Which thickness of a film with (100) faces gives LiMnAs (P4/nmm) a net spin moment per atom of 0.787 μB, to within 0.010 μB? Runs with PBE in SIESTA settle the question. You start from structures that were already relaxed with PBEsol. For this task, you pick your runs from 3.8, 5.7, 7.6 and 9.6 Å and from nothing else.

A first calculation at 5.7 Å gives 0.892 μB. This lies too high. To learn which way the value moves, a second run at 3.8 Å follows, giving 1.127 μB. That step made things worse, so you turn back and try 7.6 Å, which yields 0.825 μB. That step helps but falls short, so you go on to 9.6 Å, which yields 0.790 μB. With this result the search is complete.